For Mg4TeSeS2 (P3m1), what biaxial strain in the (0001) plane gives a strain normal to the plane of 1.2 % within 0.2 %? Calculations with PBEsol, done in GPAW 26.7.0, will tell us. Only a fixed set of settings is available for the runs, namely -2, -1, +1 and +2 %.

To start, we try −2 %, which gives 2.1 %.

The result so far is too high. Since a crystal that is stretched in a plane usually gets thinner across it, the next setting should lie on the side that corrects this, so we ran −1 %, which gave 1.1 %.

The value is within the tolerance, which completes the search after two runs.